We search among 10 crystals that contain lead for one with a minimum direct gap of 1.006 eV. A difference of 0.080 eV is allowed. Each candidate is calculated in turn with PBE in Quantum ESPRESSO 7.5. The crystal structures were relaxed beforehand with r2SCAN.

The known values of the mean atomic mass are these:

\begin{tabular}{lrr}
\hline
candidate & structure & mean atomic mass (u) \\
\hline
CsPbBr2Cl & P4/mmm & 107.07 \\
PbZrO3 & Cmcm & 69.28 \\
Pb6SeS5 & C2/m & 123.54 \\
HfSnPb2O6 & C2/m & 80.76 \\
Pb4TeSeS2 & C2/m & 137.44 \\
ZrSnPb2Se6 & Cm & 109.82 \\
ScNbPb2O6 & Pmm2 & 64.83 \\
CsPbI2Br & P4/mmm & 134.76 \\
LaNbPb2O6 & Pmm2 & 74.22 \\
VPb2Se2ClO8 & P2\_1 & 56.19 \\
\hline
\end{tabular}

Earlier results hold a useful hint for crystals that contain lead. Those with a higher mean atomic mass tend to have a smaller minimum direct gap. So the mean atomic mass guides the search. We begin with LaNbPb2O6 and obtain 2.094 eV. This is too high. So we pick a crystal with a higher mean atomic mass: ZrSnPb2Se6, with 109.82 u. It gives 0.953 eV. With this crystal the search is complete.